### Which of the crystals of four elements reaches a given minimum direct gap

This section searches 12 crystals of four elements for a minimum direct gap of 3.8 eV within 0.2 eV. Each candidate is calculated in turn with rSCAN in GPAW. The crystal structures come from an earlier relaxation with PBEsol.

Each candidate comes with a known mean atomic mass, collected in the table below.

| candidate | structure | mean atomic mass (u) |
|---|---|---|
| MgZnCd2Te4 | P3m1 | 103.11 |
| KScTi2O6 | I-42m | 27.58 |
| ZrHfSi2O8 | I-4m2 | 37.82 |
| Ga3InAs3P | Pm | 72.47 |
| SrHfAl2O6 | P4/mmm | 41.61 |
| SrCaTi2O6 | I-42m | 31.94 |
| AlGaAsP | R3m | 50.65 |
| NaAgB2H8 | P3m1 | 13.38 |
| Al4BiSbP2 | Pmm2 | 62.58 |
| LaYSi2O7 | C2 | 36.00 |
| ZrPbBi2O6 | I-42m | 81.24 |
| LiAgB2H8 | P3m1 | 12.04 |

Earlier results establish a rule that holds for crystals of four elements: as the mean atomic mass rises, the minimum direct gap mostly falls. This rule steers the search.

We begin with ZrPbBi2O6, which gives 0.4 eV. This is too low, so we turn to a crystal with a lower mean atomic mass: KScTi2O6, with 27.58 u, which gives 2.4 eV. Since the result is too low, the next candidate has a lower mean atomic mass. We choose LiAgB2H8 (12.04 u) and obtain 3.9 eV. This crystal meets the target of 3.8 eV, and the search stops.